Tuning the lattice parameter c of AlGaIn2P4 (R3m) by pressure

At which pressure does the lattice parameter c of AlGaIn2P4 (R3m) come to 39.183 Å, within 0.020 Å? I settle this with PBEsol calculations in VASP 6.6.1. The set of settings I can compute is fixed to 0, 1, 2 and 3 GPa, and no other setting can be checked.

I start at 0 GPa. The result is 39.331 Å. The result so far is too high. Since pressure usually shortens the lattice parameters, I move to 2 GPa, which gives 39.016 Å. Drawing a straight line through the last two runs puts the target at roughly 0.9 GPa. I take 1 GPa, the nearest available, and get 39.169 Å. The result lies within the tolerance. I end the search after three runs.